At which biaxial strain in the (001) plane does the in-plane stress of SnSiO4 (Cmmm) come to -5.173 GPa, within 0.800 GPa? We find out with rigid-ion Morse in LAMMPS. The runs exist for -1.5, -0.75, +0.75 and +1.5 %, and for no other settings.

The search starts at -1.5 %, with a result of -7.676 GPa. Here more stretching needs more tensile stress. Our result is too low, so -0.75 % is the sensible next step. It yields -3.742 GPa. We find no suitable setting. The target of -5.173 GPa falls between the results for the neighbouring settings -1.5 % and -0.75 %. Both lie outside the tolerance. Of the two, -0.75 % comes closest with -3.742 GPa. Interpolating in a straight line, we estimate the target at about -1.02 %.